For GaCuSe2 (I-42d), the pressure is varied until the volume per atom comes to 21.9 Å³ within 0.1 Å³, with each run calculated by PBE in the unnamed plane-wave code. Runs are possible only at the following settings: 0, 1, 2, 3 and 4 GPa.

Starting at 3 GPa, the calculation gives 21.6 Å³. Our value at this stage is too low, and pressure lowers the volume per atom. The next setting is therefore 2 GPa, with a result of 21.9 Å³. With this result inside the tolerance, no further runs are needed.